ScAs (rock salt): adjusting share of Sc replaced by La to reach a given Young's modulus

At what share of Sc replaced by La does the Young's modulus of ScAs (rock salt) reach 105.3 GPa, within 0.8 GPa? We answer this with PBEsol calculations in VASP 6.6.1. Only 0, 25, 50, 75 and 100 % can be used as settings for the runs.

At 75 % the result is 107.2 GPa. The value is above the target. With only one point the direction is unclear, so a second run at 100 % was made, giving 105.1 GPa.

That falls within the tolerance, which ends the search after two runs. By interpolation, the value 105.3 GPa itself lies at about 97.6 %.